The aim is a crystal with a net spin moment per atom of 0.39 μB, within 0.05 μB, chosen from 10 films that contain palladium. Candidates are calculated one by one with PBE in SIESTA. For the structures I relied on a prior relaxation with PBEsol, a separate method from the one behind these numbers.

The table below lists the density of states near the Fermi level of every candidate, taken from earlier calculations.

| candidate | crystal structure | film | DOS within 0.2 eV of the Fermi level (states/eV per atom) |
|---|---|---|---|
| NiCuPd2(110) | – | 8 Å, Cu at the surface | 1.383 |
| Ni6PdPt(110) | – | 8 Å, Pt at the surface | 1.704 |
| Mn3AuPd2(010) | Cmmm | 18.1 Å | 0.628 |
| InNi6Pd(110) | – | 8 Å, In at the surface | 1.508 |
| Co2Pd(0001) | – | 12 Å, Pd at the surface | 0.869 |
| CoNiPd(110) | I4mm | 3.7 Å | 1.343 |
| NiAuPd2(110) | – | 8 Å, Au at the surface | 1.347 |
| Co2NiPd(110) | Pmmm | 6.2 Å | 1.164 |
| FePd(11-20) | R-3m | 5.3 Å | 0.855 |
| FePdRu6(0001) | – | 8 Å, Pd at the surface | 1.083 |

For films that contain palladium, I know from earlier results that the net spin moment per atom mostly falls as the density of states near the Fermi level rises. Where I need a smaller net spin moment per atom, I pick a candidate whose density of states near the Fermi level is higher.

For Mn3AuPd2(010), the first candidate, I find 2.16 μB. Since the value lies above the target, I choose a crystal with a higher density of states near the Fermi level. This is InNi6Pd(110) (1.508 states/eV per atom), which gives 0.40 μB. That is within the tolerance, so this is the crystal I was looking for.